### Volume per atom across crystals of space group Cm: search for a target value

Using CP2K with PBE+D3, candidates from 9 crystals of space group Cm are calculated one by one until one has a volume per atom of 11.1 Å³ within 0.7 Å³.

Already known for every candidate is its mean atomic mass, given here.

<table>
<tr><th>candidate</th><th>mean atomic mass (u)</th></tr>
<tr><td>Bi3SbTe3Se3</td><td>137</td></tr>
<tr><td>GaAl3N4</td><td>26</td></tr>
<tr><td>Cd4B3SbO10</td><td>42</td></tr>
<tr><td>AlGa2InSe6</td><td>76</td></tr>
<tr><td>BiSb3Se6</td><td>105</td></tr>
<tr><td>AlGa3O6</td><td>33</td></tr>
<tr><td>AlGa6InAs6P2</td><td>67</td></tr>
<tr><td>Zn2Cd2Te3S</td><td>96</td></tr>
<tr><td>ZnCu2SnSe3S</td><td>73</td></tr>
</table>

Earlier results for crystals of space group Cm show that those with a higher mean atomic mass mostly have a larger volume per atom. This guides the choice.

A first calculation, for ZnCu2SnSe3S, returns 22.4 Å³. Too high. Turning to a lower mean atomic mass, the next candidate is GaAl3N4 (26 u), which gives 10.8 Å³. The search ends here, after two runs: this crystal meets the target, 11.1 Å³.